## Searching crystals that contain gallium for a given elastic constant C13

The task is to find, among 12 crystals that contain gallium, a crystal with an elastic constant C13 of 107 GPa within 4 GPa. We use PBEsol in VASP 6.6.1 and treat the candidates one by one. For each candidate, the mean nearest-neighbour distance is already known from previous calculations. The table collects these values.

```
candidate           mean nearest-neighbour distance (Å)
GaInN2 (I-42d)                                    2.006
CaGaGeH (P3m1)                                    2.078
AlGa2AsP2 (I-4m2)                                 2.382
Ga2BSb3 (P3m1)                                    2.458
Ga2In3As2P3 (R3m)                                 2.489
LiGaO2 (P4/mmm)                                   1.909
GaIn2Sb2As (I-4m2)                                2.661
Ga2Cd3O6 (R3m)                                    2.067
Ga3SbP2 (I-4m2)                                   2.423
AlGa2As2N (P3m1)                                  2.197
AlGa2InO6 (P-3m1)                                 1.961
AlGa2N3 (P3m1)                                    1.920
```

The choice of the next candidate follows a trend seen in earlier results for crystals that contain gallium: a larger mean nearest-neighbour distance mostly comes with a lower elastic constant C13.

For Ga2BSb3, our first candidate, the calculation yields 32 GPa. This result is too low, so we turn to a crystal with a smaller mean nearest-neighbour distance: AlGa2InO6, whose mean nearest-neighbour distance is 1.961 Å. It gives 125 GPa. From a linear estimate through the last two points, the target requires a mean nearest-neighbour distance near 2.057 Å. The nearest remaining candidate is Ga2Cd3O6, at 2.067 Å, which gives 109 GPa. Here the result agrees with the target of 107 GPa, which identifies this crystal as the one sought.